Our question is this: which pressure brings the band gap of La2TeS2 (I4/mmm) to 0.87 eV, to within 0.02 eV? To find out, we run calculations with PBEsol in Quantum ESPRESSO. We can only run the calculations at the following settings: 0, 2, 4 and 6 GPa. Values in between are not available.

For a start, we try 0 GPa, which gives 1.05 eV. Here is what we know so far: the first run used the end of the range, and its value is too high. The remaining settings all lie on one side of it. Trying 2 GPa next, we get 0.95 eV. A linear estimate based on the last two runs points to about 3.6 GPa. At 4 GPa, the nearest available setting, the result is 0.86 eV. So the answer is 4 GPa, where the value is 0.86 eV. That took three runs in all.